# Screening point defects in crystals that contain phosphorus for a specified change in volume per atom

Among 11 point defects in crystals that contain phosphorus, a change in volume per atom of 4.3 %, within 0.2 %, is sought. Each candidate is calculated in turn with PBE in ABINIT 10.8.3. The distance to the site's neighbours of each candidate, known from earlier calculations, is listed below.

```
candidate,crystal structure,defect,mean distance to neighbours (Å)
AlGa5P2N4,Cm,25% C,2.0391
GaAlP2,R3m,14.3% Si,2.3035
TaWMo2P4,Pmm2,"25% As, −0.8% biaxial strain in the (001) plane",2.5560
Ga2PN,P3m1,25% Si,1.7504
GaIn3P4,Amm2,25% Se,2.6980
AlInP2,P3m1,"Si-doped, cell of 36 atoms",2.3654
AlGa2B2P5,R3m,"Sn-doped, cell of 30 atoms",2.5097
In2SbP,P-4m2,25% Sn,2.7753
LiHgP,R3m,"25% Se, +3% biaxial strain in the (111) plane",2.8276
Al4Ga4P3N5,Pm,20% C,2.0248
AlGa2PN2,Cm,25% Zn,2.1584
```

Within point defects in crystals that contain phosphorus, earlier results show distance to the site's neighbours and change in volume per atom mostly rising together, a larger distance to the site's neighbours with a larger change in volume per atom. This guides the search. The search starts with Si-doped AlInP2, which gives −0.1 %. The value falls short of the target, so the next candidate has a larger distance to the site's neighbours. In2SbP with 25% Sn, at 2.7753 Å, gives 2.1 %. The result lies below the target, so LiHgP with 25% Se is tried next, as its distance to the site's neighbours is larger (2.8276 Å). It gives 4.3 %. This meets the target within the tolerance, so the search ends here with this crystal.